At which share of Zn replaced by Rh does the lattice parameter a of ZnS (zinc blende) reach 5.4413 Å, within 0.0008 Å? Calculations with HSE06 in the unnamed plane-wave code answer this. Only the values 0, 3.7, 6.25 and 12.5 % can be sampled in the calculations.

A first run at 6.25 % yields 5.4327 Å. Too low so far. To find the direction, a second run is made at 0 %, giving 5.4252 Å. The last two runs, joined by a straight line, point to about 13.4 %. At 12.5 %, the nearest available setting, the result is 5.4414 Å. This is within the tolerance of the target. The search ends here.